Finding the strain along [100] under uniaxial stress that gives SiO2 (C222_1) a chosen volume per atom

For SiO2 (C222_1), which strain along [100] under uniaxial stress gives a volume per atom of 15.62 Å³, within 0.01 Å³? We answer this with calculations in LAMMPS 22 Jul 2025, using Tersoff. Runs are possible at -0.75, 0, +0.75 and +1.5 % and at no other settings.

Starting at 0 %, we obtain 15.70 Å³.

As things stand the result is too high. We know that stretching a crystal usually gives it more volume, and this points towards -0.75 %. That setting gives 15.62 Å³. With 15.62 Å³ at -0.75 %, the result is close enough to 15.62 Å³, and the search ends after two runs.